The biaxial strain in the (0001) plane is sought at which ZrAs (P6_3/mmc) has a density of 6.549 g/cm³ (tolerance 0.010 g/cm³). Runs are done with r2SCAN in the unnamed code. Only 0, +1.2, +2.4 and +3.6 % are available as settings for the runs.

The initial calculation is made at +3.6 % and returns 6.464 g/cm³. The result so far is too low, and stretching a crystal usually lowers its density. On that basis the search continues with +2.4 %, which returns 6.553 g/cm³. This is within tolerance of the target, and the search ends.